# Selection of a crystal by electron affinity from films with (001) faces

The question is which of 13 films with (001) faces has an electron affinity of 2.648 eV, within 0.100 eV. The electron affinity is calculated with LDA in GPAW, one candidate at a time. The crystal structures used in these calculations had previously been relaxed with r2SCAN.

The table below lists the candidates together with their band gap, taken from earlier calculations.

| candidate | crystal structure | film | band gap (eV) |
|---|---|---|---|
| Li2SO4(001) | P2_1/c | 7.9 Å | 5.782 |
| SiGeO4(001) | P-42_1m | 16.8 Å | 0.856 |
| HfO2(001) | rutile | 8.0 Å | 3.146 |
| BaTeO3(001) | P2_1/m | 13.5 Å | 2.675 |
| Al4GeO8(001) | C2/m | 22.8 Å | 2.139 |
| Si3Sn(001) | Cmcm | 4.0 Å, H-capped | 1.974 |
| CdCl2(001) | Pnnm | 7.8 Å | 2.637 |
| MgC2(001) | I4/mmm | 16.9 Å | 1.868 |
| SiO2(001) | C2/c | 13.7 Å | 2.078 |
| PbS(001) | rock salt | 14.8 Å | 0.702 |
| AlAs(001) | Pa-3 | 7.0 Å | 1.663 |
| NaHS(001) | P2_1/m | 11.6 Å | 2.959 |
| SnO2(001) | Fd-3m | 8.9 Å | 1.099 |

Earlier results for films with (001) faces show that those with a larger band gap mostly have a smaller electron affinity, and this trend guided the choice. The initial candidate, SnO2(001), has a calculated electron affinity of 5.388 eV. The result lies above the target, and the search moves to a larger band gap. For HfO2(001) (3.146 eV) the calculation yields 2.386 eV. A linear estimate from the two latest results places the target near a band gap of 2.967 eV. The nearest remaining crystal is NaHS(001) (2.959 eV), which yields 2.498 eV. As the value is below the target, BaTeO3(001) is chosen next for its smaller band gap of 2.675 eV, and it gives 2.689 eV. Its result meets the target of 2.648 eV within the tolerance, which identifies it as the crystal sought.